Which of 14 crystals of space group P4/mmm has a bulk modulus of 76.9 GPa? A deviation of up to 10.0 GPa is accepted. The bulk modulus is computed with PET-OMAD-S in UPET 0.3.1, for one crystal after another. The following table lists the mean nearest-neighbour distance of each candidate. These values come from earlier calculations.

| candidate | mean nearest-neighbour distance (Å) |
|---|---|
| CaPbS2 | 2.89 |
| TaVC2 | 2.15 |
| Pt8Si3Ge | 2.47 |
| Ca6SbPCl6 | 2.82 |
| ZnRu2Si | 2.51 |
| SnPbSe2 | 3.01 |
| TaNbC2 | 2.22 |
| Ge2Sn2TeSe3 | 2.92 |
| Sc2SbAs | 2.81 |
| K2PdBr4 | 2.70 |
| Mg2AsH | 2.27 |
| ZnNi | 2.49 |
| Rb2BrCl | 3.35 |
| Al4CuAg | 2.52 |

The choice of candidates is guided by earlier results for crystals of space group P4/mmm. In these, the bulk modulus is mostly lower when the mean nearest-neighbour distance is larger. The search begins with Rb2BrCl, which gives a bulk modulus of 14.8 GPa. The value falls short of the target. A crystal with a smaller mean nearest-neighbour distance is chosen next: SnPbSe2, at 3.01 Å. It gives 46.9 GPa. The linear estimate through the last two points is a mean nearest-neighbour distance of about 2.69 Å. No remaining candidate matches it exactly. K2PdBr4 is nearest, at 2.70 Å, and gives 11.7 GPa. The result for K2PdBr4 moved away from the target, against the rule of thumb. So the mean nearest-neighbour distance is not all that counts. The search continues. Since the value is too low, the next crystal needs a smaller mean nearest-neighbour distance. Pt8Si3Ge has a mean nearest-neighbour distance of 2.47 Å. Its calculated value is 210.8 GPa. A straight line through the last two results puts the target at a mean nearest-neighbour distance of about 2.62 Å. Among the remaining candidates, Al4CuAg comes nearest, at 2.52 Å. It gives 84.5 GPa. Its result matches the target of 76.9 GPa within the tolerance. This crystal is the one sought.